Find the biaxial strain in the (111) plane that brings the volume per atom of BaSrTi2O6 (Fm-3m) to 12.561 Å³ within 0.030 Å³. Calculations use MACE-MPA-0 in MACE. We may carry out runs at -1.5, -0.75, 0, +0.75 and +1.5 % and at no intermediate or additional settings.

We start at 0 % and obtain 12.699 Å³.

So far the result is too high, and stretching a crystal usually gives it more volume. This points to -0.75 %, where we obtain 12.565 Å³.

That lies within the tolerance, and the search is complete after two runs.